The question for this part of the work was which of 11 crystals that contain bromine reaches a bulk modulus of 34 GPa, within 1 GPa. We answered it with PET-OMat-S calculations in UPET 0.3.1, one candidate after another.

For each of the candidates, the volume per atom is available from previous calculations, as shown below.

```
candidate,volume per atom (Å³)
In3BrCl2 (P-6m2),34.8
Cs4PBr (R-3m),54.4
Cs2NiBrCl5 (I4mm),32.2
CsSnBr3 (cubic perovskite),41.1
RbPbBr3 (cubic perovskite),42.8
CuAgBr2 (R3m),26.8
Y2ZnP2Br2 (R3m),28.1
Cs4CdPb3Br12 (Im-3m),41.3
RbGeBr3 (cubic perovskite),34.7
Cs8BaPbBr12 (R-3),46.9
Sr4H4BrCl3 (I4mm),20.6
```

For crystals that contain bromine, previous results indicate that the bulk modulus tends to be lower where the volume per atom is larger, and the choice of the next candidate followed this trend. For Cs2NiBrCl5, the first candidate, the bulk modulus turned out to be 11 GPa. Since the value lay below the target, the next candidate was Sr4H4BrCl3, which has a smaller volume per atom of 20.6 Å³, and its calculation returned 36 GPa. The result was too high. We therefore chose a candidate with a larger volume per atom, CuAgBr2 with 26.8 Å³, and obtained 34 GPa. That matches the target of 34 GPa, and the search was complete.